Using PBEsol in VASP 6.6.1, runs at several settings of the biaxial strain in the (10-10) plane are made until the density of AlGaPN (P3m1) lies within 0.01 g/cm³ of 3.94 g/cm³. The available settings are limited to -3, -2, -1 and 0 %.

At 0 %, the first run yields 3.81 g/cm³. So far the value is too low. The next setting, -1 %, is chosen on the side indicated by the fact that stretching a crystal usually lowers its density, and it gives 3.85 g/cm³. Drawing a straight line through the last two results gives about -3.2 % for the target. We use -3 %, the nearest available setting, and obtain 3.94 g/cm³. The target value 3.94 g/cm³ is reached within the tolerance, which ends the search.